Among 10 crystals of space group R3m, I wanted one with a Young's modulus of 44.93 GPa, to within 3.00 GPa. The Young's modulus was calculated with PBEsol in VASP 6.6.1 for one candidate at a time.

The volume per atom of each candidate is already known from earlier calculations, and I list it in the table below.

| candidate | volume per atom (Å³) |
|---|---|
| GeSn3Se4 | 25.6 |
| Al2NiCu | 13.1 |
| ZrNbC | 15.2 |
| Ga5As2P3 | 21.1 |
| HgZnTe2 | 31.2 |
| Zn2SeS | 20.8 |
| Ge2TeSe | 24.0 |
| In5Sb3P2 | 30.8 |
| Hg2TeSe | 31.8 |
| CdGeN2 | 13.5 |

The choice follows a trend seen earlier among crystals of space group R3m, where a larger volume per atom mostly goes with a lower Young's modulus. I began with Ge2TeSe and got 79.04 GPa. To bring the value down I chose In5Sb3P2, with a larger volume per atom (30.8 Å³). It gives 58.44 GPa. Too high. I moved to Hg2TeSe, whose volume per atom is larger at 31.8 Å³, and got 37.58 GPa. Too low. I moved to HgZnTe2, whose volume per atom is smaller at 31.2 Å³, and got 46.73 GPa. This crystal fits the target within the tolerance, and I stopped the search after four runs.